### Search over pressure for a chosen melting point in PbTe (rock salt)

The question is which pressure gives PbTe (rock salt) a melting point of 1271 K, within 10 K. It is answered by calculations with r2SCAN, carried out in VASP. Melting points come from a machine-learned potential, with a correction to r2SCAN. Calculations are available only at the following settings: 0, 0.5, 1 and 2 GPa.

A first calculation at 2 GPa gives 1419 K. With the first value too high at an end of the available range, all remaining settings lie on one side of it. Next comes 0.5 GPa, at which the result is 1276 K. The result agrees with the target of 1271 K within the tolerance, so the search stops here.